### A search over crystals that contain boron for a chosen value of density

Among 15 crystals that contain boron, we look for one with a density of 6.8 g/cm³, within 0.2 g/cm³. The density is calculated with rev-vdW-DF2 in CP2K 2026.2 for one candidate after another.

The table below lists the mean atomic mass of each candidate, which is already known.

| candidate | mean atomic mass (u) |
|---|---|
| AlB3N4 (P-43m) | 14.43 |
| GaB3P2N2 (Cm) | 24.01 |
| HgSiB2C (Pmn2_1) | 52.46 |
| CoB (Cmcm) | 34.87 |
| AlBAs2 (P-62m) | 46.91 |
| TaV2B6 (R-3m) | 38.63 |
| VB2 (P6/mmm) | 24.19 |
| VAlB (Cmcm) | 29.58 |
| GaBP2 (R3m) | 35.62 |
| HfTaB2 (P4/mmm) | 95.27 |
| HgGeB2C (Pmn2_1) | 61.37 |
| Ga3B3AsN5 (P3m1) | 32.21 |
| BAs (zinc blende) | 42.87 |
| Al3In2B3N8 (Pm) | 28.44 |
| InB3N4 (P-43m) | 25.41 |

For crystals that contain boron, earlier results suggest that mean atomic mass and density mostly rise together. A candidate with a higher mean atomic mass is therefore likely to have a higher density, and we choose accordingly. The search opens with InB3N4. Its density is 5.1 g/cm³. This is too low, so we turn to a crystal with a higher mean atomic mass: BAs, whose mean atomic mass is 42.87 u. It gives 5.1 g/cm³. The result is below the target. We therefore try HgGeB2C, with a higher mean atomic mass of 61.37 u, and obtain 6.8 g/cm³. This is the crystal we were looking for, and the search ends here after three runs.